Sought: one of 14 crystals of three elements with a shear modulus of 40.59 GPa, within 3.00 GPa. Candidates are calculated one at a time with revPBE+D3(BJ) in CP2K. Earlier calculations provide the mean nearest-neighbour distance listed below for each candidate.

```
candidate                   mean nearest-neighbour distance (Å)
AgTeSe2 (I4/mmm)                                           2.82
Cd2TeSe (P-4m2)                                            2.70
Zn2SeS (P-4m2)                                             2.36
TlPbBr3 (cubic perovskite)                                 3.17
Al2AsP (R3m)                                               2.36
Cd4Te3Se (P-43m)                                           2.72
ZnSnP2 (I-42d)                                             2.39
Al3As2P (P3m1)                                             2.39
AlInO3 (R32)                                               1.98
MgCdO2 (P4/mmm)                                            2.28
RbPbBr3 (cubic perovskite)                                 3.21
ZnGeP2 (I-42d)                                             2.32
Cd5TeSe4 (I-4m2)                                           2.67
InAlSb2 (P-4m2)                                            2.70
```

The choice is guided by earlier results for crystals of three elements: a larger mean nearest-neighbour distance usually comes with a lower shear modulus. The first candidate is Al2AsP, with a shear modulus of 46.19 GPa. The value lies above the target, so ZnSnP2 is chosen for its larger mean nearest-neighbour distance, 2.39 Å. It yields 40.54 GPa. The result is within the tolerance. This crystal is the one sought, found after two runs.